### Screening of point defects in crystals that contain arsenic for a target change in volume per atom

Calculations with PBE in VASP are performed on one candidate at a time to find which of 9 point defects in crystals that contain arsenic has a change in volume per atom of 3.08 %, within 0.20 %.

As a starting point, the distance to the site's neighbours of each candidate, as determined in earlier calculations, is shown below.

```
candidate    crystal structure                      defect  mean distance to neighbours (Å)
AlIn5Sb4As2               P3m1   S-doped, cell of 48 atoms                            2.740
ZrAs2                     Pnma  Bi-doped, cell of 24 atoms                            2.996
Al2Ga3As5                 Imm2  Hg-doped, cell of 30 atoms                            2.634
Mn2As                   P4/nmm  Bi-doped, cell of 24 atoms                            2.743
SbAs2Te3                  P3m1   P-doped, cell of 36 atoms                            2.922
KMgAs                   P4/nmm  Cu-doped, cell of 24 atoms                            2.675
Al6SbAs4P                 P3m1   S-doped, cell of 48 atoms                            2.495
In4Sb3As                 P-43m                      25% Sn                            2.883
NaMgAs                  P4/nmm  Se-doped, cell of 24 atoms                            3.091
```

Earlier results indicate that, within point defects in crystals that contain arsenic, the change in volume per atom mostly rises with the distance to the site's neighbours: those with a larger distance to the site's neighbours have a larger change in volume per atom. The search was directed on this basis.

The search is begun with S-doped Al6SbAs4P, giving -0.47 %. This result is too low, so a crystal with a larger distance to the site's neighbours is taken next: In4Sb3As with 25% Sn, with a distance to the site's neighbours of 2.883 Å. It gives 3.01 %. This crystal meets the target within the tolerance and is thus the one being looked for.